# A target ionisation energy among films that contain magnesium

The aim of this search is to find which of 9 films that contain magnesium has an ionisation energy of 6.21 eV, within 0.20 eV. The ionisation energy is calculated with HSE06 in the unnamed code for one candidate at a time.

For each candidate, the band gap is already known from earlier calculations. These values are listed below.

| candidate | crystal structure | film | band gap (eV) |
|---|---|---|---|
| Mg4VO5(001) | I4/m | 4.2 Å | 1.463 |
| Mg3N2(11-20) | R-3c | 10.8 Å | 1.365 |
| MgCN2(11-20) | P6_3/mmc | 8.1 Å | 4.283 |
| BaMg2As2(11-20) | P-3m1 | 11.2 Å | 1.666 |
| MgGeO3(10-11) | R-3 | 12.3 Å | 4.289 |
| MgNiO3(0001) | R-3 | 9.0 Å | 3.306 |
| Mg2Cd3Te3Se2(010) | Cm | 4.5 Å | 3.154 |
| MgZn2P2(11-20) | P-3m1 | 3.9 Å | 2.168 |
| MgSn2Pb2Se5(010) | Imm2 | 12.0 Å | 1.144 |

Earlier results for films that contain magnesium indicate that a larger band gap mostly goes together with a higher ionisation energy. The choice of candidates was based on this.

The first calculation is made for Mg4VO5(001) and gives 2.97 eV.

This is too low, so a crystal with a larger band gap is tried next: Mg2Cd3Te3Se2(010), whose band gap is 3.154 eV. It gives 6.27 eV.

With this result the search is complete: this crystal is the one that was looked for, and it took two runs to find it.